The target is a mean nearest-neighbour distance of 2.4472 Å for PtSeS (single layer), within 0.0020 Å. The setting to vary is biaxial strain in its plane. Each run uses PET-OMat-S in UPET 0.3.1. The settings at which a calculation may be performed are restricted to -2, -1, 0, +1 and +2 %.

The search begins at 0 %. There the value is 2.4547 Å. So far the result was too high. It is known that stretching a crystal usually moves its atoms apart. That pointed to -1 % as the next setting. The run gave 2.4466 Å. The target is 2.4472 Å, and this is within the tolerance. We stop here.